Among 12 crystals of three elements, the search is for one with a Debye temperature of 591.4 K within 20.0 K, using PBE calculations in the unnamed code, one candidate at a time.

For each candidate, the volume per atom is already known from earlier calculations:

```
candidate                  volume per atom (Å³)
Y2AlIn5 (I4/mmm)                           24.2
CaNi3C (Pm-3m)                             12.4
Al2InN3 (Cmc2_1)                           12.2
BaRuO3 (cubic perovskite)                  13.2
La4Bi3Sb (Pm-3m)                           36.4
InBSb2 (R3m)                               26.8
YVO3 (cubic perovskite)                    11.2
MnFe6Co (P4/mmm)                           11.4
Sb2Te2Se (P2_1/m)                          33.1
ZrHf5N6 (P-62m)                            11.8
GeSnF4 (C222_1)                            19.3
TiSiO4 (Cmmm)                               9.3
```

Among crystals of three elements, a larger volume per atom has mostly gone with a lower Debye temperature in earlier results. The choice of candidates follows this trend.

The search opens with CaNi3C, which gives 308.6 K. With the result too low, TiSiO4 is chosen for its smaller volume per atom of 9.3 Å³. It yields 925.9 K. Linear estimation from the last two results suggests a volume per atom of about 11.0 Å³. With 11.2 Å³, YVO3 is the nearest candidate left. It yields 446.9 K. Here the screening comes to an end with no hit. The rule behind the search, together with the results so far, calls for a volume per atom between 9.3 Å³ and 11.2 Å³, and the list of untried candidates holds none in that range. With 446.9 K, the value for YVO3 was the closest.